Selecting from crystals of space group P4/mmm that contain oxygen a crystal with a wanted mean nearest-neighbour distance

Find, among 10 crystals of space group P4/mmm that contain oxygen, one with a mean nearest-neighbour distance of 2.045 Å within 0.020 Å. Each candidate is calculated in turn with rSCAN in VASP. The mean atomic mass of each candidate is already known:

```
candidate,mean atomic mass (u)
CaCdO2,46.1
TiSnPb2O6,67.7
TaO2F,58.0
Ba2ScNbO6,50.9
ZrTiPb2O6,64.9
VO2F,25.5
NbO2F,36.0
CdHgO2,86.2
Ba2ZrSnO6,58.1
BaZrFe2O6,43.6
```

Use the trend found earlier for crystals of space group P4/mmm that contain oxygen: a higher mean atomic mass mostly means a larger mean nearest-neighbour distance. We start with NbO2F: 1.954 Å. To bring the value up, we choose a higher mean atomic mass. BaZrFe2O6 has 43.6 u and gives 2.047 Å. This is the one looked for. It agrees with 2.045 Å within the tolerance.